The aim here is to find the biaxial strain in the (0001) plane at which NaAgBrCl (R3m) attains an in-plane stress of -0.67 GPa, to within 0.06 GPa. The in-plane stress is computed with PBEsol in Quantum ESPRESSO 7.5. It should be kept in mind that the calculations were restricted to -1.5, -0.75, +0.75 and +1.5 %.

The first run, at +0.75 %, gives 0.31 GPa.

The current value is too high, and the physics offers a clear guide here: more stretching needs more tensile stress. Following this, the search turns to -1.5 %, where the value is -0.66 GPa.

This meets the target of -0.67 GPa within the tolerance, which concludes the search after two runs.